### Finding the biaxial strain in the (0001) plane that gives K5AgS3 (P-62m) a target minimum direct gap

For K5AgS3 (P-62m), I want the biaxial strain in the (0001) plane that puts the minimum direct gap at 1.267 eV, within 0.005 eV. The runs use PBEsol in VASP. I could only run the calculations at -3, -1.5, 0, +1.5 and +3 %.

The run at −3 % comes first and gives 1.282 eV.

At the extreme setting used first, the computed value is too high. The remaining settings lie on a single side, and −1.5 % is taken next. It gives 1.255 eV. None of the available settings gives a result within the tolerance. The target of 1.267 eV sits between the values for −3 % and −1.5 %, which are neighbours. Of the two, −1.5 % is closer, at 1.255 eV. Drawing a straight line between them, I estimate the target at about −2.2 %.